The shear modulus should be 34.08 GPa, within 1.00 GPa. Candidates: 11 crystals of space group Pm-3m, calculated in turn with PBEsol in VASP. The table lists the mean nearest-neighbour distance of each candidate, taken from earlier calculations.

\begin{tabular}{lr}
\hline
candidate & mean nearest-neighbour distance (Å) \\
\hline
CsLi3F4 & 2.550 \\
K3SeF & 2.747 \\
Zr3InN4 & 2.299 \\
Zn3SnTe4 & 2.916 \\
K3SF & 2.706 \\
CsRb3Cl4 & 3.326 \\
SrPb3Se4 & 3.067 \\
CaMg3S4 & 2.659 \\
Sr3CdF8 & 2.415 \\
La3AlC & 2.779 \\
Li8Se3S & 2.513 \\
\hline
\end{tabular}

The choice of candidates follows a trend seen earlier for crystals of space group Pm-3m. Those with a larger mean nearest-neighbour distance mostly have a lower shear modulus.

Starting with CaMg3S4: 49.35 GPa. Above target. Next is La3AlC, with a larger mean nearest-neighbour distance of 2.779 Å: 34.69 GPa. This crystal matches the target within the tolerance, which ends the search after two runs.